We are looking for a crystal among 13 crystals that contain caesium whose band gap is 1.921 eV to within 0.080 eV. The band gap is calculated for one candidate after another, using WC in PySCF 2.15.1. Before these calculations, the structures had been relaxed with another method, PBE.

To guide the search, we can use the mean atomic mass of each candidate, which is already known and given in the table.

```json
[
  {"candidate": "CsPbBr3", "structure": "I4/mcm", "mean atomic mass (u)": 116.0},
  {"candidate": "CsGeCl3", "structure": "R3m", "mean atomic mass (u)": 62.4},
  {"candidate": "Cs2GePbBr6", "structure": "I4/m", "mean atomic mass (u)": 102.5},
  {"candidate": "Cs2SnCl6", "structure": "Fm-3m", "mean atomic mass (u)": 66.4},
  {"candidate": "CsSbSe2", "structure": "P2/c", "mean atomic mass (u)": 103.2},
  {"candidate": "CsGeBr3", "structure": "R3m", "mean atomic mass (u)": 89.1},
  {"candidate": "CsKSnCl6", "structure": "F-43m", "mean atomic mass (u)": 55.9},
  {"candidate": "Cs2GeCl6", "structure": "Fm-3m", "mean atomic mass (u)": 61.2},
  {"candidate": "CsNaS", "structure": "P4/nmm", "mean atomic mass (u)": 62.7},
  {"candidate": "Cs2HfCl6", "structure": "Fm-3m", "mean atomic mass (u)": 73.0},
  {"candidate": "CsNaSe", "structure": "P4/nmm", "mean atomic mass (u)": 78.3},
  {"candidate": "CsGeBr3", "structure": "I4/mcm", "mean atomic mass (u)": 89.1},
  {"candidate": "CsSnBr3", "structure": "cubic perovskite", "mean atomic mass (u)": 98.3}
]
```

A useful guide here comes from earlier results for crystals that contain caesium. In these, a higher mean atomic mass is mostly found together with a smaller band gap, and we chose candidates accordingly.

We start with CsKSnCl6. Its band gap is 2.460 eV. That lies above the target, so we move to Cs2SnCl6, which has a higher mean atomic mass of 66.4 u. The calculation gives 2.583 eV. The result for Cs2SnCl6 moved away from the target, against the rule of thumb. So the mean atomic mass is not all that counts, and we continue the search. We need to bring the value down, so the next crystal should have a higher mean atomic mass. We pick CsNaSe (78.3 u) and get 1.880 eV. That matches the target of 1.921 eV, and so this crystal is the one sought. The search took three runs in total.